Among 15 crystals that contain barium, a crystal with a formation energy of -0.56 eV/atom, within 0.10 eV/atom, is sought. Calculations with MACE-MPA-0 in MACE are carried out for one candidate after another.

For each candidate, the volume per atom had already been calculated. These values are collected in the table below.

```
candidate   structure  volume per atom (Å³)
BaSrZrHfO6     P4_2/m                  14.7
BaSrSb           Imm2                  40.7
Ba2MnSiS6       P-3m1                  22.6
BaCaYAsO6       F-43m                  13.6
BaAu4As2         R-3m                  22.7
Ba3La2Bi3       P-4m2                  43.0
BaCaHf2O6        I4mm                  14.5
Ba2RuPbO6        C2/m                  15.3
BaRu2O6         P-31m                  15.6
BaMg2        P6_3/mmc                  33.7
Ba2IrO4        I4/mmm                  16.0
Ba2RuSnO6       Fm-3m                  14.2
BaSrO4           I422                  15.6
BaSrTiRuO6     P4/nmm                  12.9
BaSrZr2O6        Cmcm                  14.9
```

Earlier results for crystals that contain barium show that those with a larger volume per atom mostly have a higher formation energy. This was used to guide the choice of candidates. First, BaSrZr2O6 is calculated, giving a formation energy of -3.38 eV/atom. Since the value is too low, a candidate with a larger volume per atom is chosen. BaSrSb (40.7 Å³) gives -0.84 eV/atom. A crystal with a larger volume per atom is required, as the last value is too low. Ba3La2Bi3, whose volume per atom is 43.0 Å³, yields -0.61 eV/atom. The target of -0.56 eV/atom is matched within the tolerance by this crystal, and the search was closed after three runs.